# Screening crystals of space group P-3m1 for a target density

Target: a density of 10.98 g/cm³, within 0.20 g/cm³, among 15 crystals of space group P-3m1. Candidates are run one by one with r2SCAN+rVV10 in the unnamed plane-wave code.

The candidates and their known mean atomic masses:

```
candidate	mean atomic mass (u)
PtSnSe4	104.9
Mo2Se3S	76.8
In2Ge2O5	50.5
Al3CoNi2	42.9
Li2SnN2	32.1
MnGa2S4	46.1
Nb3SnPb2O9	63.7
NbSn3S8	58.8
Zr2Hf3Se10	100.5
CaMgCl4	34.4
In2CdSnO4	65.6
AuRhSn2	134.3
Sr3TaNb2O9	51.6
Sc2Ge2O5	35.0
ZrHf2Se6	102.4
```

Among crystals of space group P-3m1, a higher mean atomic mass has mostly gone with a higher density in earlier results, and the choice follows this.

1. The first candidate is Sc2Ge2O5. Its density comes out at 4.53 g/cm³.
2. Too low, so next is AuRhSn2, with its higher mean atomic mass (134.3 u). It comes out at 10.95 g/cm³.

This is the crystal the search was for, and no further candidate is checked.